The aim here is to find the thickness of a film with (110) faces at which the mean nearest-neighbour distance of RbKCl2 (P4/mmm) equals 3.2196 Å to within 0.0008 Å. The calculations use PET-OMat-S as implemented in UPET. Calculations are available only at 9.8, 13.1, 16.4 and 19.7 Å.

The initial run is made at 19.7 Å and gives 3.2344 Å. A value that is too high at the extreme setting of the range leaves only one direction open. The search continued with 16.4 Å and obtained 3.2286 Å.

Since the last step did not go far enough, the setting is advanced to 13.1 Å, which yields 3.2196 Å. This satisfies the tolerance around the target 3.2196 Å, and the search concludes after three runs.